The aim is to find the pressure that brings the shortest interatomic distance of HfO2 (P2_1/c) to 2.046 Å, within 0.002 Å. We answer this with PBE in the unnamed code. The available settings are limited to -1, 0, 0.9, 4.5, 9, 22.5 and 30 GPa.

Our starting point is 0 GPa, with a result of 2.052 Å. We know that pressure usually brings the atoms closer together. As the present value is too high, the search continues with 4.5 GPa and obtains 2.047 Å. The search therefore ends after two runs, since the result falls within the tolerance.